The question is at which strain along [0001] under uniaxial stress the density of HfWCN (P3m1) reaches 14.544 g/cm³, within 0.010 g/cm³. Calculations with PBEsol in GPAW answer it. Only the settings 0, +0.5, +1 and +1.5 % are available for runs.

Starting at +1.5 % gives a value of 14.464 g/cm³.

The value so far is too low. It is known that stretching a crystal usually lowers its density. The next setting is chosen on the side this points to. That setting is +0.5 %. It gives 14.562 g/cm³.

The results at +0.5 % and +1.5 % bracket the target. A run at +1 % lies between them. Its value is 14.513 g/cm³.

The settings +0.5 % and +1 % are neighbours among those available. The target of 14.544 g/cm³ lies between their results. Neither result is within the tolerance. The closer of the two is +0.5 %, with 14.562 g/cm³. A straight line between the two results reaches the target at about +0.68 %.